Which of 11 crystals of space group P2 has a mean nearest-neighbour distance of 1.9405 Å, within 0.0300 Å? Candidates are calculated one by one, using PBE in VASP 6.6.1.

Each candidate's mean atomic mass is known in advance, as shown here.

| candidate | mean atomic mass (u) |
|---|---|
| HfTa2ZnO8 | 61.1 |
| SiGeSnPbO8 | 46.2 |
| ZrSiGePbO8 | 43.9 |
| TiVMoSi6 | 40.4 |
| FeCoW2O8 | 50.9 |
| Hf2TiSnO8 | 54.3 |
| HfTi3O8 | 37.5 |
| Hf2SiPbO8 | 60.0 |
| Hf3SiGe2O12 | 50.0 |
| HfSiGeTe6 | 116.1 |
| NaAlMo2O8 | 30.8 |

Earlier results for crystals of space group P2 show that those with a higher mean atomic mass mostly have a larger mean nearest-neighbour distance. This guides the choice of candidates.

Starting with HfSiGeTe6, the mean nearest-neighbour distance comes out at 2.6030 Å.

The value exceeds the target. We therefore moved to HfTa2ZnO8, whose mean atomic mass is lower at 61.1 u, and obtained 1.9639 Å.

The result lies within tolerance of the target of 1.9405 Å, so the search closes with this crystal.